Calculations with r2SCAN in Quantum ESPRESSO, performed for one candidate at a time, were used to find which of 9 crystals that contain oxygen has a band gap of 3.7 eV, within 0.2 eV. Each structure had been relaxed with PBEsol before the present calculations.

Already known for all candidates, the mean atomic mass is shown below.

\begin{tabular}{lrr}
\hline
candidate & structure & mean atomic mass (u) \\
\hline
NaHO & P2\_1/m & 13.33 \\
Ba2ZnWO6 & Fm-3m & 61.99 \\
Al2O3 & Cmcm & 20.39 \\
ScAlO3 & R32 & 23.99 \\
CaZn2CdO4 & Amm2 & 43.41 \\
BaSrZrTiO6 & Pmm2 & 46.00 \\
ZrHfTi2O8 & P-1 & 41.12 \\
ZrTiO4 & P2\_1/c & 33.85 \\
RbAgO & P4/nmm & 69.78 \\
\hline
\end{tabular}

Among crystals that contain oxygen, a higher mean atomic mass has mostly gone with a smaller band gap in earlier results. The search was guided by this relation.

For Ba2ZnWO6, the first candidate, the calculated band gap is 3.1 eV. Being too low, the value calls for a lower mean atomic mass. For CaZn2CdO4, with 43.41 u, the result is 1.2 eV. Against the expected trend, CaZn2CdO4 moved the result further from the target. Since the mean atomic mass does not account for everything, we continued. With the value below the target, we turned to NaHO, whose mean atomic mass is lower at 13.33 u, giving 3.7 eV. Since its value matches the target of 3.7 eV within the tolerance, this crystal is the one that was looked for.